We want to find the biaxial strain in the (0001) plane at which the minimum optical phonon frequency of TaAs (WC type) reaches 234.10 cm⁻¹, within 0.20 cm⁻¹. We answer this with calculations using optB88-vdW in CP2K. Only the following settings are possible for the runs: -3, -1.5, 0, +1.5 and +3 %.

The first result, at 0 %, is 231.65 cm⁻¹. This is too low. One run does not show which way to go. So we make a second run at +1.5 %. It gives 228.49 cm⁻¹.

We draw a straight line through the last two results. It meets the target at about -1.2 %. So we run at -1.5 %, the closest available setting, and get 233.62 cm⁻¹. The last step went the right way, but not far enough. So we go further, to -3 %. This gives 234.12 cm⁻¹. That is close enough to the target of 234.10 cm⁻¹. The search stops here.